**Matching a wanted bulk modulus among crystals that contain lanthanum**

The question is which of 13 crystals that contain lanthanum reaches a bulk modulus of 198 GPa, within 6 GPa. We answer it by calculating one candidate after the other with PBEsol in VASP.

We start from values of formation energy that were already calculated for every candidate:

```
candidate              formation energy (eV/atom)
LaMg2 (cubic Laves)                        −0.107
LiLa2Rh2 (P4/mbm)                          −0.465
RbLaSn2O6 (P4/mmm)                         −2.221
LaScAl2O6 (P4/mmm)                         −3.210
LaPb3 (Cu3Au type)                         −0.493
BaLa2ZrO6 (P2_1/c)                         −3.247
La3AlC (Pm-3m)                             −0.170
LaNiSb (half-Heusler)                      −0.875
La2Zr2O7 (Fd-3m)                           −3.618
La2InSi (Amm2)                             −0.595
Na3CaLaSe4 (P-43m)                         −1.274
LaTiAlPbO6 (F-43m)                         −2.909
LaYTe3 (P3m1)                              −1.340
```

We let earlier results for crystals that contain lanthanum guide the choice. In those, a higher formation energy mostly came with a lower bulk modulus.

1. The first candidate is La3AlC, and its bulk modulus comes out as 60 GPa.
2. Too low, then, and so the next candidate should have a lower formation energy. We take LaTiAlPbO6 (−2.909 eV/atom) and find 197 GPa.

This value is within the tolerance, so this crystal is the one we wanted.